Among 9 crystals that contain titanium, a crystal is sought whose bulk modulus equals 110.45 GPa, within 6.00 GPa. Each candidate is calculated in turn with PET-OMAD-S in UPET 0.3.1. Earlier calculations give the formation energy of each candidate, as listed below.

| candidate | formation energy (eV/atom) |
|---|---|
| TiTa2NbSi4 (Pmm2) | -0.44 |
| Zr3Ti2VC6 (C2/m) | -0.81 |
| TiNbMo2Si8 (Pm) | -0.45 |
| Ti2CdPb (Pmmm) | 0.00 |
| TiTa2C3 (Immm) | -0.84 |
| Hf3Ti4N7 (C2/m) | -1.93 |
| ZrTiMo2Si4 (Pmm2) | -0.42 |
| Hf2TiC3 (Immm) | -0.94 |
| HfTi3Si2Ge2 (Pmm2) | -0.54 |

Previous results show a trend within crystals that contain titanium: a higher formation energy mostly goes with a lower bulk modulus. The search uses this to choose.

Calculation begins with Zr3Ti2VC6, which gives 242.32 GPa. This is too high, so a crystal with a higher formation energy comes next: Ti2CdPb, whose formation energy is 0.00 eV/atom. It gives 95.05 GPa. This is too low, so a crystal with a lower formation energy comes next: ZrTiMo2Si4, whose formation energy is -0.42 eV/atom. It gives 150.97 GPa. The search ended without a match. Based on the results gathered and the rule that guided the search, the wanted crystal was expected to have a formation energy between -0.42 eV/atom and 0.00 eV/atom, yet none of the untried candidates fell within that range. The closest result was that of Ti2CdPb, at 95.05 GPa.